**Matching a target band gap within crystals that contain sodium**

Looking among 12 crystals that contain sodium for a band gap of 4.3 eV within 0.2 eV. Band gap is calculated for one candidate at a time, with r2SCAN in VASP 6.6.1. The table gives the formation energy of each candidate, taken from earlier calculations.

| candidate | formation energy (eV/atom) |
|---|---|
| NaAs3 (R-3m) | 0.24 |
| Na5Cl4F (I4/mmm) | -2.14 |
| KNa2AsO4 (I-42m) | -1.92 |
| K3NaAg8S6 (Cm) | -0.58 |
| NaMg2 (Cmcm) | 0.10 |
| Na2CdSe2O6 (R-3m) | -1.34 |
| Na2CdSiO4 (C222_1) | -2.24 |
| Na2HfZnO4 (C2/m) | -2.57 |
| NaLi3Ta4O12 (R32) | -2.95 |
| NaHfNbPbO6 (F-43m) | -2.80 |
| NaSc2AgTe2Se2 (P4/mmm) | -1.17 |
| NaBiO3 (R3c) | -1.27 |

For crystals that contain sodium, earlier results link a higher formation energy mostly to a smaller band gap, which guides the next choice.

Na5Cl4F first: 5.0 eV.

To bring the result down, KNa2AsO4 was tried, having a higher formation energy of -1.92 eV/atom. It gives 4.4 eV.

This crystal lies within tolerance of the target, and the search is complete.